Calculations with r2SCAN in VASP, made one candidate at a time, are used to find which of 12 indium-doped crystals reaches a change in volume per atom of -0.817 %, within 0.200 %. For each candidate, the distance to the site's neighbours has already been calculated. Those values are as follows.

```
candidate	crystal structure	defect	mean distance to neighbours (Å)
CdS	wurtzite	In-doped, cell of 36 atoms	2.559
Mg2Cd3Ag3	P-6m2	In-doped, cell of 24 atoms	3.022
Mg2SiSnO6	R3	In-doped, cell of 40 atoms	2.133
Ni3Pb2S2	R-3m	In-doped, cell of 28 atoms	2.800
ZnSiO3	R-3	In-doped, cell of 40 atoms	2.105
SrTiO3	cubic perovskite	In-doped, cell of 40 atoms	2.772
HfSnS4	Imma	In-doped, cell of 24 atoms	2.629
BAs	zinc blende	In-doped, cell of 54 atoms	2.401
ZrHfO4	Pban	In-doped, cell of 24 atoms	2.113
ScAuSi	P-6m2	In-doped, cell of 24 atoms	2.630
MgCd2S3	P6_3mc	In-doped, cell of 36 atoms	2.634
Co2NiS4	spinel	In-doped, cell of 28 atoms	2.411
```

Previous results for indium-doped crystals suggest a useful rule: where the distance to the site's neighbours is larger, the change in volume per atom is mostly smaller. The search makes use of this. The search opens with In-doped CdS, and the result is 0.976 %. To bring the value down, the next choice has a larger distance to the site's neighbours: In-doped Ni3Pb2S2, at 2.800 Å, giving -0.932 %. With that result, the search has found its crystal, after two runs.